Searching crystals of two elements for a given density

I look for a density of 5.5 g/cm³, within 0.2 g/cm³, among 14 crystals of two elements. The calculations are done with PBE in VASP, one crystal at a time. For every candidate the mean atomic mass is known in advance, as the following table shows.

\begin{tabular}{lr}
\hline
candidate & mean atomic mass (u) \\
\hline
Ge4P (I4/mmm) & 64 \\
NbMn (NiAs type) & 74 \\
Na2H (Fmmm) & 16 \\
LiTi3 (I4/mmm) & 38 \\
SiGe5 (F-43m) & 65 \\
Cr3B4 (P-43m) & 28 \\
KI3 (P6\_3/mmc) & 105 \\
Al5H (P4mm) & 23 \\
Si3F (P6\_3/mmc) & 26 \\
TlH4 (Fd-3m) & 42 \\
CdAu2 (cubic Laves) & 169 \\
ZrCl5 (P6/mmm) & 45 \\
Si3C4 (Im-3m) & 19 \\
Cu3O (Im-3m) & 52 \\
\hline
\end{tabular}

For crystals of two elements, I know from earlier results that the density mostly rises with the mean atomic mass. Where I need a higher density, I pick a candidate whose mean atomic mass is higher.

1. The first candidate is Cr3B4. It gives 5.0 g/cm³.
2. Too low, then. I move to LiTi3, whose mean atomic mass is higher at 38 u, and get 3.8 g/cm³.
3. With LiTi3 the value went the wrong way, contrary to the rule of thumb. Clearly the mean atomic mass does not decide everything, and the search continues. Since the value lies below the target, I choose a crystal with a higher mean atomic mass. This is Ge4P (64 u), which gives 5.4 g/cm³.

This is close enough to the target of 5.5 g/cm³, so I stop here with this crystal after three runs.